# Finding the pressure that gives Fe2SeS (P-6m2) a chosen mean nearest-neighbour distance

For Fe2SeS (P-6m2), we look for the pressure that gives a mean nearest-neighbour distance of 2.310 Å, to within 0.001 Å. Each run is a PBEsol calculation in VASP. The choice is restricted to 0, 2, 4 and 6 GPa, since these are the only settings at which a run can be made.

Starting at 4 GPa, we find 2.295 Å. So far the value is too low. Physics gives a clear hint here: pressure usually brings the atoms closer together. Following that hint, we move to 2 GPa and obtain 2.303 Å. By a straight-line estimate from the two latest runs, we need about 0.2 GPa. The closest setting is 0 GPa, which gives 2.311 Å. This is within the tolerance, and the search ends here after three runs.

For reference, every run from the steps above is collected in the following table, in the order in which it was made.

| pressure (GPa) | mean nearest-neighbour distance (Å) |
|---|---|
| 4 | 2.295 |
| 2 | 2.303 |
| 0 | 2.311 |